Here the question is which of 10 crystals that contain rhenium reaches a formation energy of -0.268 eV/atom, within 0.020 eV/atom. The candidates are calculated with PBE+D3(BJ) in VASP, one at a time.

We begin with what is already known. Earlier calculations provide the mean nearest-neighbour distance for every candidate, and these values are collected here.

| candidate | structure | mean nearest-neighbour distance (Å) |
|---|---|---|
| Re2TeS3 | Imm2 | 2.44 |
| Re3WSe4S4 | R3m | 2.44 |
| Re2Se3S | P-3m1 | 2.48 |
| Re4TeSe4S3 | Cm | 2.45 |
| ReW2MoSeS7 | Pm | 2.41 |
| ReMoS4 | Cm | 2.39 |
| Re2SeS3 | Pm | 2.41 |
| ReMoTe4 | Cm | 2.69 |
| ReMo3S8 | P-6m2 | 2.40 |
| Ta3ReTe4S4 | Pm | 2.53 |

In earlier results for crystals that contain rhenium, the mean nearest-neighbour distance and the formation energy have mostly risen together, so that a larger mean nearest-neighbour distance usually means a higher formation energy. We follow this pattern when choosing the next candidate.

First we calculate Re3WSe4S4 and obtain -0.399 eV/atom. That is too low, so the next candidate should have a larger mean nearest-neighbour distance: Re4TeSe4S3, at 2.45 Å. It gives -0.257 eV/atom. This matches the target within the tolerance, so this crystal is the one we were looking for.